### Finding a target band gap within crystals that contain lutetium

Among 12 crystals that contain lutetium, I search for a band gap of 4.5 eV within 0.3 eV, using PBE0@PBE in GPAW 26.7.0 for one candidate after another. The calculations start from structures previously relaxed with PBEsol. The table gives the known mean atomic mass of each candidate.

```
candidate    structure  mean atomic mass (u)
Cs3LuBr3Cl3        R3m                  92.0
LaLuAl2O6         Imm2                  46.4
LuBO3             R-3c                  46.8
LuAlN2          P4/mmm                  57.5
LiLuO2            R-3m                  53.5
LuF3             P-3m1                  58.0
LuAlO3          I4/mcm                  50.0
LuTlTe2           R-3m                 158.6
LaLuY2O6            Pm                  58.8
LuAgS2            R-3m                  86.7
KLuS2             R-3m                  69.5
LuGaAsP           Pmm2                  87.6
```

I chose candidates with this in mind: among crystals that contain lutetium, earlier results show that the band gap is mostly smaller where the mean atomic mass is higher.

LaLuY2O6 comes first, and its band gap is 6.6 eV. Too high, so next comes LuAgS2 with a higher mean atomic mass of 86.7 u, giving 3.8 eV. Since the value is below the target, I choose KLuS2, whose mean atomic mass is lower at 69.5 u. Its result is 4.0 eV. I am ending the search without a match. From the results so far and the rule that guided the search, the crystal I want should have a mean atomic mass between 58.8 u and 69.5 u, but none of the untried candidates falls in that range. The closest result was that of KLuS2, at 4.0 eV.